We want the band gap of Si3N4 (I-43d) to come to 3.76 eV, give or take 0.01 eV, and we look for the shear strain between [001] and [110] that does this. Each run is an LDA calculation in CP2K. The crystal structures were relaxed beforehand with a different method, PBE. We can only run the calculation at the following settings: 0, +1.12, +2.25 and +3.38 %.

The first run, at 0 %, gives 3.89 eV. The first run used a setting at one end of the range, and its value came out too high. That leaves only settings on one side, so the next run uses +1.12 %, which gives 3.82 eV. The linear estimate from the two latest results is about +2.1 %. The closest setting to that is +2.25 %, which gives 3.75 eV. This matches the target of 3.76 eV within the tolerance, so the search stops after three runs.